# Crystals that contain nitrogen: selection by minimum direct gap

Candidates: 9 crystals that contain nitrogen. Target minimum direct gap 4.878 eV ± 0.070 eV. One calculation per candidate, mBJ, VASP. Before the runs, all structures had been relaxed with PBE.

Table of candidates with mean atomic mass, known in advance:

| candidate | structure | mean atomic mass (u) |
|---|---|---|
| Si5GeN8 | I-4 | 23 |
| GaAlN2 | Pmn2_1 | 31 |
| Zn4SiGe3N8 | P1 | 39 |
| YAlIn2N4 | I-42m | 50 |
| AlGaIn2N4 | Pm | 48 |
| Y3Si6N11 | P4bm | 29 |
| YAlInN3 | P3m1 | 45 |
| ScAlN2 | P3m1 | 25 |
| ScGaN2 | P3m1 | 36 |

Guide for the search: in earlier results for crystals that contain nitrogen, minimum direct gap mostly falls as mean atomic mass rises, a higher mean atomic mass going with a smaller minimum direct gap.

The first candidate, Y3Si6N11, gives 4.192 eV. Below target, so lower mean atomic mass next: Si5GeN8, mean atomic mass 23 u, gives 4.909 eV. That meets the target of 4.878 eV, so this crystal is the one looked for. Stopped after two runs.